At which biaxial strain in the (111) plane does the mean nearest-neighbour distance of TiNi4GeO8 (F-43m) come to 1.8997 Å, within 0.0005 Å? Runs with PET-OMat-S in UPET were made to find out. Runs were possible only at the following settings: 0, +0.75, +1.5 and +2.25 %.

The first run, at 0 %, gave 1.8960 Å.
With the value so far too low, the search moved to the side indicated by the physics, because stretching a crystal usually moves its atoms apart. The run at +1.5 % gave 1.9027 Å.
From the last two runs, a linear estimate pointed to about +0.83 %. At +0.75 %, the nearest setting available, the result was 1.8994 Å.
The value lay within the tolerance, which ended the search.

Each run described above appears below, in the order in which it was made.

| strain (%) | mean nearest-neighbour distance (Å) |
|---|---|
| 0 | 1.8960 |
| 1.5 | 1.9027 |
| 0.75 | 1.8994 |